Which of 14 crystals that contain nickel has a Debye temperature of 415.7 K, within 10.0 K? We calculate the Debye temperature for one candidate at a time with SevenNet-0 in SevenNet 0.13.0.

From earlier calculations, we have the following values of volume per atom for the candidates.

| candidate | structure | volume per atom (Å³) |
|---|---|---|
| MnFe2Ni5 | Pmmm | 11.2 |
| VNiSi | half-Heusler | 13.6 |
| Fe2Co3Ni3 | P4mm | 11.0 |
| Hf2FeNiO6 | R3 | 11.9 |
| NiPd2PtGe4 | Pm | 15.9 |
| NiAg4PdSn2 | Pm | 17.7 |
| Ni2W3 | P4/mmm | 14.0 |
| Nb8Ni2SiSn | P422 | 17.0 |
| Fe3Ni2Pt | Cmmm | 12.0 |
| LiNiO2 | P4/mmm | 8.5 |
| FeCo2Ni | P4mm | 10.8 |
| RbNiF3 | cubic perovskite | 14.2 |
| CaMgNi4O8 | I-4 | 11.0 |
| InNi2CuBi | P3m1 | 17.4 |

Earlier work on crystals that contain nickel suggests a helpful rule for them: where the volume per atom is larger, the Debye temperature is mostly lower. This guides the choice. The first candidate is MnFe2Ni5, with a Debye temperature of 364.7 K. Since the result is below the target, the next candidate should have a smaller volume per atom. We pick FeCo2Ni (10.8 Å³), which gives 417.4 K. So this crystal is the one sought, found in two runs.